Selecting from films that contain gallium by ionisation energy

This search looks for a crystal with an ionisation energy of 5.29 eV, within 0.06 eV, among 15 films that contain gallium. The ionisation energy is calculated with TPSS in VASP, one candidate at a time. The calculations start from structures that had already been relaxed with PBEsol. The following table lists the band gap of each candidate. These values come from earlier calculations.

```
candidate            crystal structure                    film  band gap (eV)
Ga2InN3(100)                    Cmc2_1                   9.9 Å           1.29
AlGa2In2P5(010)                   Imm2                   4.0 Å           1.77
Ga3In2As4P(100)                  I-4m2                   8.2 Å           1.03
AlGaO3(11-20)                      R3m                  10.8 Å           2.46
ScAlGaN3(110)                     I4mm                   8.6 Å           1.68
GaN(10-10)                           –  8 Å, Ga at the surface           1.69
Ga3AlAs4(11-20)                   P3m1                  10.0 Å           1.32
Al2GaAs3(100)                    I-4m2                   8.0 Å           1.13
Al3Ga2As3P2(100)                  Imm2                   4.0 Å           1.89
Ga3InSbAs3(010)                     Cm                  10.4 Å           0.69
AlGaIn3As5(11-20)                  R3m                   6.3 Å           0.41
Al2Ga4SbAsP4(11-20)                  –  8 Å, As at the surface           1.03
GaAlP2(11-20)                     P3m1                   7.7 Å           1.87
GaIn4Sb2P3(11-20)                  R3m                   6.4 Å           0.41
InGaZnO4(11-20)                    R3m                   6.6 Å           1.77
```

Earlier results cover films that contain gallium. They show that a larger band gap mostly comes with a higher ionisation energy. The workflow uses this to pick candidates.

The first calculation is for Al2Ga4SbAsP4(11-20). The ionisation energy is 5.17 eV. Since the value is too low, the next crystal needs a larger band gap. Ga2InN3(100) has a band gap of 1.29 eV. Its calculated value is 6.01 eV. The target is lower than this result. The next choice is Al2GaAs3(100), whose band gap is smaller, at 1.13 eV. It gives 5.28 eV. Its result matches the target of 5.29 eV within the tolerance. This crystal is the one sought.